Question: which of 8 crystals of space group P6_3cm has a volume per atom of 10.0 Å³, within 0.1 Å³? The volume per atom is calculated for one candidate at a time with MACE-MPA-0 in MACE.

The table gives the known mean atomic mass of each candidate.

| candidate | mean atomic mass (u) |
|---|---|
| YAgO3 | 48.95 |
| ScAgO3 | 40.16 |
| Li8IrO6 | 22.92 |
| Li8TiO6 | 13.29 |
| Li8GeO6 | 14.94 |
| Li8RhO6 | 16.96 |
| Li8CoO6 | 14.03 |
| Li8SiO6 | 11.97 |

Guide for the search: in crystals of space group P6_3cm, earlier results pair a higher mean atomic mass mostly with a larger volume per atom. Starting with ScAgO3, the volume per atom comes out as 12.7 Å³. The result is too high. The next candidate is Li8RhO6, with a lower mean atomic mass of 16.96 u. It gives 9.8 Å³. A higher mean atomic mass should raise the result. Candidate Li8IrO6 (22.92 u) gives 10.0 Å³. This crystal meets the target within tolerance, found after three runs. End of search.